The aim is to find the share of Sb replaced by As at which AlGa2InSb4 (Cm) attains a Debye temperature of 229 K, to within 3 K. Calculations with SevenNet-l3i5 in SevenNet 0.13.0 provide the answer. Only the settings 0, 25, 50 and 75 % enter the calculations, so the answer must come from among them.

The first run, at 25 %, gives 204 K.

The value lies below the target. One run alone does not reveal the direction, so we try 50 % next and obtain 227 K. This is within the tolerance of the target value, so the search ends.